### Matching a target elastic constant C44 within a set of crystals with the Heusler structure

We search 16 crystals with the Heusler structure for one with an elastic constant C44 of 63.9 GPa to within 4.0 GPa, running PBEsol calculations in VASP 6.6.1 one candidate at a time.

From earlier calculations we already know the mean nearest-neighbour distance of each candidate:

| candidate | mean nearest-neighbour distance (Å) |
|---|---|
| LiLuCu2 | 2.75 |
| LiAl2Pt | 2.61 |
| Li2MgIn | 2.87 |
| AlFe2Si | 2.40 |
| LiPd2Sn | 2.71 |
| MgScAu2 | 2.86 |
| MgAlAg2 | 2.78 |
| ZnPd2Bi | 2.82 |
| InNi2Sb | 2.73 |
| NbAlCu2 | 2.62 |
| TiRu2Sn | 2.69 |
| HfInRh2 | 2.77 |
| NaLi2As | 2.76 |
| Cs2HgSe | 3.66 |
| Li2InPb | 2.97 |
| AuPd2Bi | 2.84 |

We let earlier results for crystals with the Heusler structure guide the choice. In those, the ones with a larger mean nearest-neighbour distance mostly have a lower elastic constant C44. We start with InNi2Sb, whose elastic constant C44 comes out as 5.7 GPa. We need to go up, so we try a smaller mean nearest-neighbour distance: AlFe2Si at 2.40 Å, which gives 154.0 GPa. Drawing a straight line through the two latest results suggests a mean nearest-neighbour distance of about 2.60 Å. The closest remaining candidate is LiAl2Pt (2.61 Å), which gives 112.2 GPa. That is too high, so the next candidate should have a larger mean nearest-neighbour distance: LiPd2Sn, with 2.71 Å. It gives 63.4 GPa. This crystal is the one we were looking for, and the search stops here.